# Selecting a crystal by its minimum direct gap from among crystals that contain silicon

Calculations with PBEsol in GPAW are used to identify which of 13 crystals that contain silicon has a minimum direct gap of 2.573 eV, to within 0.200 eV. They are done one candidate at a time. Structural relaxation was carried out beforehand, with r2SCAN.

The table below lists the candidates together with their mean atomic mass, which is already known.

| candidate | structure | mean atomic mass (u) |
|---|---|---|
| SiGeO4 | P2/c | 27.45 |
| Si7Sn | Amm2 | 39.41 |
| Si7Ge | P-4m2 | 33.65 |
| Li2ZnSiS4 | Pmn2_1 | 29.45 |
| MgSiO3 | R3c | 20.08 |
| SnSiO4 | P-6m2 | 35.13 |
| Si5Ge7 | R3 | 54.07 |
| ZnCu2SiS4 | Pmn2_1 | 43.60 |
| Si5GeN8 | Pm | 23.22 |
| SiGe3O8 | P2 | 31.16 |
| Si5Sn | Imm2 | 43.19 |
| Si3GeO8 | Fmm2 | 23.74 |
| Y2Si2Se7 | C2/m | 71.53 |

Among crystals that contain silicon, a higher mean atomic mass has mostly been found together with a smaller minimum direct gap in earlier results. The search makes use of this. The first candidate is ZnCu2SiS4, and its minimum direct gap comes out as 1.262 eV. The value is below the target, which points to a lower mean atomic mass. Accordingly, Si7Ge (mean atomic mass 33.65 u) is calculated and gives 0.630 eV. The calculation for Si7Ge does not follow the rule of thumb, since it moved away from the target. The mean atomic mass alone is therefore not decisive, and the search continues. Since the value lies below the target, MgSiO3 follows, with its lower mean atomic mass of 20.08 u. It yields 5.432 eV. From the last two results, a linear estimate places the target near a mean atomic mass of 28.16 u. SiGeO4, with 27.45 u, is the nearest candidate left and gives 3.219 eV. A straight line through the last two results puts the target at a mean atomic mass of about 29.60 u. Of the remaining candidates, Li2ZnSiS4 comes nearest (29.45 u), and it gives 2.796 eV. This is too high, so a crystal with a higher mean atomic mass is chosen next: SiGe3O8, with a mean atomic mass of 31.16 u. It gives 2.639 eV. Since this is within the tolerance, this crystal is the one that was looked for.